## Strain normal to the plane of CoNiB (Ima2) as a function of biaxial strain in the (001) plane

We search for the biaxial strain in the (001) plane that brings the strain normal to the plane of CoNiB (Ima2) to 1.64 %. The tolerance is 0.20 %. All runs use PET-OMat-S in UPET. Runs are possible only at -1.6, -0.8, +0.8 and +1.6 %.

The search begins with a run at +1.6 %, which gives −1.42 %. So far the result is too low. Since a crystal that is stretched in a plane usually gets thinner across it, the next run uses +0.8 %. The result is −0.75 %. The last two runs, joined by a straight line, hit the target near −2.05 %. The closest available setting is −1.6 %, which gives 1.61 %. The result lies within the tolerance. No further runs are needed.